Here we search for the pressure that gives AlGaSe5 (I-4) a change in volume per atom of -1.7 %, within 0.2 %, using r2SCAN+D3(BJ)-ATM in the unnamed plane-wave code. Keep in mind that runs can be done at 0.5, 1, 1.5 and 2 GPa and nowhere in between.

Start with 2 GPa: the result is -5.9 %. The first result, taken at an end of the range, was too low. That leaves settings on one side only, so we go on with 1.5 GPa, which yields -4.7 %.

A straight line through the last two runs reaches the target at about 0.25 GPa. The nearest available setting is 0.5 GPa, which gives -1.8 %. This meets the target within the tolerance, and the search ends.